# Search over pressure for the density of C5F4 (P2_1/c)

For C5F4 (P2_1/c), the pressure giving a density of 2.18 g/cm³, within 0.01 g/cm³, was sought. The runs used r2SCAN+D4 in the unnamed code. Runs were available for 0, 0.5, 1 and 1.5 GPa, and only for these.

Starting at 0 GPa, the calculation returned 2.09 g/cm³. 0.5 GPa was run next and gave 2.18 g/cm³. It lay on the side indicated by physics, since pressure raises the density and the value so far had been too low. With this the target of 2.18 g/cm³ was met within the tolerance, and the search stopped.